Strain along [110] under uniaxial stress as a means of setting the minimum direct gap of BaSn3Pb2O9 (P4/mmm)

We determine the strain along [110] under uniaxial stress at which the minimum direct gap of BaSn3Pb2O9 (P4/mmm) reaches 1.300 eV to within 0.020 eV, using PBE calculations performed with SIESTA 5.4.2. The crystal structures were relaxed beforehand with PBEsol. The set of settings at which runs were possible comprises 0, +1.5, +3 and +4.5 % and no others.

The first run, at 0 %, gives 1.402 eV. A result that is too high at the outermost setting leaves only one direction open. The subsequent run therefore used +3 %, for which the value was 1.175 eV.

A linear estimate based on the last two runs places the target near +1.3 %. The closest available setting is +1.5 %, which yields 1.291 eV. The value thus meets the target of 1.300 eV within the stated tolerance, and the search ends here after three runs.